## Matching a wanted bulk modulus across crystals that contain arsenic

Goal: a bulk modulus of 52 GPa, within 1 GPa, among 12 crystals that contain arsenic. Candidates are calculated singly with PET-OMat-S in UPET.

Earlier calculations give the mean nearest-neighbour distance of each candidate:

| candidate | structure | mean nearest-neighbour distance (Å) |
|---|---|---|
| Al3Ga3In2As8 | C2 | 2.50 |
| Al5GaAs3P3 | Pmm2 | 2.42 |
| Sn3As4 | P-43m | 2.69 |
| In5AsP3N | Imm2 | 2.49 |
| AlGa4InAs3P3 | P1 | 2.43 |
| AlGa3Sb2As2 | Pm | 2.54 |
| Al3Ga2As4P | R3m | 2.45 |
| Al2InSbAs2 | Imm2 | 2.57 |
| In5As4P | R3m | 2.65 |
| Al5Sb4As | R3m | 2.63 |
| Al2GaInAsP3 | Pmm2 | 2.41 |
| CuRhSbAs | P3m1 | 2.59 |

The choice of candidate rests on a trend from earlier results for crystals that contain arsenic. Those with a larger mean nearest-neighbour distance mostly show a lower bulk modulus. The first candidate is Al3Ga3In2As8, with a bulk modulus of 59 GPa. The result is too high. With a larger mean nearest-neighbour distance of 2.54 Å, AlGa3Sb2As2 is next and gives 52 GPa. Its value matches the target of 52 GPa within the tolerance, so this is the crystal we were looking for.